**Screening transverse speeds of sound of crystals of space group P-43m**

Using PET-OMat-S in UPET 0.3.1, candidates from 10 crystals of space group P-43m are calculated one after the other until one has a transverse speed of sound within 0.1 km/s of 2.4 km/s.

Candidates and their known mean atomic mass:

| candidate | mean atomic mass (u) |
|---|---|
| Cd4TeSe3 | 101.8 |
| Ge3C5 | 34.7 |
| Be4SeS3 | 26.4 |
| MgBe3Te4 | 70.2 |
| Ga4SbP3 | 61.7 |
| Mo3SiC4 | 45.5 |
| Zn4TeSe3 | 78.3 |
| Hg4TeSe3 | 145.9 |
| Lu3YNi4Sb4 | 111.3 |
| Al4AsP3 | 34.5 |

Guiding the choice: in earlier results for crystals of space group P-43m, those with a higher mean atomic mass mostly had a lower transverse speed of sound.

Cd4TeSe3 is calculated first and gives 1.7 km/s. Since this falls short, a candidate with a lower mean atomic mass is chosen: Zn4TeSe3 (78.3 u), which returns 2.2 km/s. The linear estimate from the last two results is a mean atomic mass of about 68.9 u. Of the crystals left, MgBe3Te4, at 70.2 u, is nearest, and it gives 2.4 km/s. This is the crystal we were looking for, so the search stops here.